Using Quantum ESPRESSO and PBEsol, we look for the biaxial strain in the (001) plane at which the calculated volume per atom of Ge (diamond) equals 22.45 Å³, allowing a deviation of 0.05 Å³. Only -3.6, -2.4, -1.2 and 0 % are available as settings for the runs, and any answer must be chosen from among them.

The first calculation, at 0 %, yields 22.80 Å³. Since the value is too high and stretching a crystal usually gives it more volume, there is no need to test settings on the other side. The next run, at -2.4 %, produces 22.11 Å³. Fitting a straight line through the last two runs, we expect the target at about -1.2 %, so the next run is at -1.2 %, the nearest possible setting. It gives 22.46 Å³. The result is within the accepted tolerance, so we can stop.